The target is a formation energy of -1.0774 eV/atom ± 0.1000 eV/atom. Among 13 crystals that contain barium, candidates are calculated one by one using PBEsol (unnamed code). Known values of mean atomic mass for all candidates are as follows.

```
candidate            mean atomic mass (u)
Ba2AlOsSe6 (Fm-3m)                     97
Ba2HfTiO6 (Fm-3m)                      60
BaPdS2O (Cmcm)                         65
BaRh2As2 (I4/mmm)                      99
Ba2Ag2SbP (P-6m2)                     107
Ba2SrSn3O9 (P4/mmm)                    57
BaTiAl2O6 (R32)                        34
BaNa2SiSe4 (I-42m)                     66
BaTi2PbO6 (R3m)                        54
BaSrZr2O6 (I-42m)                      50
Cs2Ba2Br3Cl3 (Pmm2)                    89
BaGa2O4 (P6_322)                       49
BaTi2PbO6 (I4mm)                       54
```

For crystals that contain barium, a higher formation energy is mostly found together with a higher mean atomic mass, according to earlier results. Candidates are chosen accordingly.

1. Initial candidate: BaSrZr2O6, with -3.3694 eV/atom.
2. The last value lies below the target. Moving to a higher mean atomic mass, BaRh2As2 (99 u) is calculated, and -0.8427 eV/atom is obtained.
3. A straight line through the last two results places the target at a mean atomic mass of about 94 u. The closest remaining candidate is Ba2AlOsSe6 (97 u), which gives -0.8042 eV/atom.
4. The result for Ba2AlOsSe6 moved away from the target, contrary to the rule of thumb, indicating that mean atomic mass is not the only factor. The next candidate, BaNa2SiSe4, has a lower mean atomic mass of 66 u, chosen because the last result was too high. Its result is -1.1643 eV/atom.

With this result, the crystal matching the target of -1.0774 eV/atom is found.